At what biaxial strain in the (10-10) plane does the minimum direct gap of LaSc2GaO6 (R3) reach 4.268 eV, within 0.004 eV? Calculations with PBE in the unnamed code answer the question. The calculations could be run only at -3.6, -2.4, -1.2 and 0 %.

The first run, at 0 %, gives 4.359 eV. The first result, from an end of the range, was too high. All remaining settings lie on one side of it. The next choice is -1.2 %. That run returns 4.337 eV. Right direction, not far enough. The search continues at -2.4 %, which yields 4.307 eV. A linear estimate from the last two runs puts the target near -4.0 %. We run at -3.6 %, the nearest setting. The result is 4.269 eV. That is within the tolerance, so the search ends here.